Crystals of space group P3m1 screened for a target minimum direct gap

We look for a crystal with a minimum direct gap of 1.808 eV, within 0.090 eV, among 12 crystals of space group P3m1. Candidates are calculated one at a time with GLLB-SC, using GPAW. Structural relaxation was done in advance with PBEsol, and these calculations start from the relaxed structures. The table below lists the mean atomic mass of each candidate, which is already known.

```
candidate,mean atomic mass (u)
GaInP2,61.6
Zn3Cd2HgTe6,115.6
YScO3,36.4
Cd2HgSeS2,94.8
AlGa5P6,46.8
AlInAs2,72.9
BaTlSiH,92.7
Cd4HgTe5,128.8
AlGa5As6,68.8
Zn2Pb2Te2SeS,113.9
Cd3HgSeS3,89.1
Al3Ga3As4P2,54.3
```

Among crystals of space group P3m1, a higher mean atomic mass has mostly gone together with a smaller minimum direct gap in earlier results, and the search uses this to choose the next candidate.

1. We start with BaTlSiH, which gives 0.219 eV.
2. Since the value is too low, the next choice is AlGa5As6, with a lower mean atomic mass of 68.8 u. The result is 1.207 eV.
3. From the last two results, a straight line reaches the target at a mean atomic mass of roughly 54.3 u. The remaining candidate closest to this is Al3Ga3As4P2, at 54.3 u, and it gives 1.809 eV.

With this result, the search for a crystal near 1.808 eV is complete.